Which of the crystals of space group Cmc2_1 that contain sulfur has the wanted band gap

There are 10 crystals of space group Cmc2_1 that contain sulfur to choose from. The aim is a band gap of 1.43 eV, within 0.10 eV. Candidates are calculated one after the other with PBE in the unnamed plane-wave code.

The mean atomic mass of all candidates is already available. It is listed below.

| candidate | mean atomic mass (u) |
|---|---|
| Cd3SeS2 | 80 |
| Zr3S2 | 68 |
| MgCd2S3 | 58 |
| Mg2ZnS3 | 35 |
| BeCd2S3 | 55 |
| ZnCd2SeS2 | 72 |
| Ge2Bi2S | 119 |
| Zn3Se2S | 64 |
| Be3Te2S | 52 |
| Mg2CdS3 | 43 |

Among crystals of space group Cmc2_1 that contain sulfur, a higher mean atomic mass mostly goes with a smaller band gap. Earlier results show this. We use it to choose the next candidate.

First, Zr3S2 is calculated. Its band gap is 0.00 eV. The result is too low. The search moves to a lower mean atomic mass. The next candidate is Mg2ZnS3, at 35 u. It yields 2.97 eV. By a straight line through the last two results, the target lies near a mean atomic mass of 52 u. We take Be3Te2S, whose mean atomic mass of 52 u is closest among those left. It gives 2.56 eV. The value lies above the target. So the next candidate should have a higher mean atomic mass. We take Zn3Se2S, whose mean atomic mass is 64 u. The result is 1.47 eV. This crystal meets the target within the tolerance. No further candidates are needed.